Biaxial strain in the (0001) plane as a control parameter for the strain normal to the plane of Y (hcp)

The question addressed here is the biaxial strain in the (0001) plane needed for the strain normal to the plane of Y (hcp) to reach 0.860 % within 0.100 %. It is answered by rSCAN calculations run in GPAW 26.7.0. Calculations are available only at -2, -1, +1 and +2 %.

Beginning at +2 %, the calculation returns -1.027 %. So far the value is too low. It is known that a crystal that is stretched in a plane usually gets thinner across it. The next run accordingly used -1 % and obtained 0.556 %. A straight line through the last two runs reaches the target at about -1.6 %. The nearest available setting is -2 %, which gives 1.137 %. The search ends without a suitable setting. The target 0.860 % lies between the results for the neighbouring settings -2 % and -1 %, but neither falls within the tolerance. The closest is -2 %, with 1.137 %, and a straight line between the two results reaches the target at about -1.5 %.